## Searching point defects in crystals that contain nitrogen for a target change in volume per atom

Using PBEsol in Quantum ESPRESSO 7.5, we calculate the change in volume per atom of 13 point defects in crystals that contain nitrogen one at a time until we find one that reaches 4.343 % within 0.200 %. The following table summarises the distance to the site's neighbours for all candidates, as obtained in earlier calculations.

| candidate | crystal structure | defect | mean distance to neighbours (Å) |
|---|---|---|---|
| Li5NCl2 | R-3m | O-doped, cell of 32 atoms | 2.099 |
| Y2Sc2InN5 | R-3m | 20% Se | 2.694 |
| TaMoCN | P-6m2 | Cl-doped, cell of 32 atoms | 2.646 |
| Sn3N4 | P6_3/m | O-doped, cell of 28 atoms | 2.089 |
| AlGa2In2N5 | Imm2 | 20% C | 2.076 |
| TaNbN | P4/nmm | S-doped, cell of 24 atoms | 2.410 |
| Ti2AlN | P6_3/mmc | S-doped, cell of 32 atoms | 2.228 |
| La3InN | Pm-3m | 25% C | 2.559 |
| Ga2InN3 | P6_3mc | As-doped, cell of 36 atoms | 2.403 |
| Ti2NbMoN4 | P-3m1 | Sb-doped, cell of 32 atoms | 2.338 |
| ZrWN2 | P-6m2 | As-doped, cell of 32 atoms | 2.437 |
| Hf6C5N | C2/m | 8.33% Zr | 2.310 |
| Ba2ZnN2 | Immm | 10% C, −1% biaxial strain in the (100) plane | 1.843 |

Among point defects in crystals that contain nitrogen, a larger distance to the site's neighbours has mostly gone together with a larger change in volume per atom in earlier results. We use this trend to decide which candidate to try next.

1. Our first choice is Ba2ZnN2 with 10% C, for which we obtain 0.099 %.
2. Since the value is too low, the search turns to a larger distance to the site's neighbours, choosing S-doped Ti2AlN (2.228 Å). It gives 3.027 %.
3. A linear estimate from the last two results places the target near a distance to the site's neighbours of 2.401 Å. Among those left, As-doped Ga2InN3 comes closest with 2.403 Å, and the calculation gives 3.911 %.
4. The straight line through the two most recent results reaches the target at a distance to the site's neighbours of about 2.489 Å. Choosing the nearest remaining crystal, As-doped ZrWN2 with 2.437 Å, we find 4.311 %.

This crystal thus meets the target of 4.343 % within the tolerance, and the search is complete after four runs.